Objective: a volume per atom of 17.17 Å³ ± 0.10 Å³ for Ag3Sb (Cu3Au type), reached by adjusting the pressure. Method: PBEsol, run in VASP. The available settings are limited to 0, 5, 10, 15 and 20 GPa, and no runs are possible in between.

Run 1 at 0 GPa: 18.54 Å³. Status: the value is too high. It is known that pressure lowers the volume per atom. Setting 5 GPa lies on the side this indicates, and its result is 17.74 Å³. The last two runs, joined by a straight line, point to roughly 8.6 GPa. Run at 10 GPa: 17.12 Å³. That meets the target of 17.17 Å³ within the set tolerance, so no further runs are needed.